### Finding the strain along the line at right angles to a shortest lattice vector under uniaxial stress at which W2Se3S (single layer) reaches a target minimum direct gap

The minimum direct gap of W2Se3S (single layer) depends on the strain along the line at right angles to a shortest lattice vector under uniaxial stress. Using HSE06@PBE in GPAW, we search for the setting that brings it to 1.965 eV, within 0.007 eV. Structural relaxation was carried out beforehand, with r2SCAN. Each run must use one of the following settings: -0.8, 0, +0.8 and +1.6 %.

At 0 %, the calculation yields 2.058 eV.

This lies above the target. A second run at -0.8 % is needed to establish the direction, and it gives 2.101 eV.

A straight line through the last two runs reaches the target at about +1.73 %. The nearest available setting is +1.6 %, which gives 1.964 eV.

The result falls within the tolerance, and the search stops after three runs.

For reference, the following table summarises every run in the sequence in which it was performed.

```
strain (%)  minimum direct gap (eV)
0                             2.058
-0.8                          2.101
1.6                           1.964
```